### Worked example: the biaxial strain in the (0001) plane at which ScAgO2 (P6_3/mmc) reaches a given c-axis lattice thermal conductivity at 300 K

Worked exercise: using PBEsol in Quantum ESPRESSO 7.5, determine the biaxial strain in the (0001) plane for which the c-axis lattice thermal conductivity at 300 K of ScAgO2 (P6_3/mmc) equals 26.4 W/(m K) to within 0.2 W/(m K). Runs are available at -1, -0.5, 0, +0.5 and +1 % only, so the answer must be sought among these settings.

We begin at +1 % and obtain 25.4 W/(m K).

With the first run made at a limit of the range and its value too low, settings on only one side are left for consideration. +0.5 % is selected next. The result is 26.5 W/(m K).

This meets the target of 26.4 W/(m K) within the tolerance, and the search ends after two runs.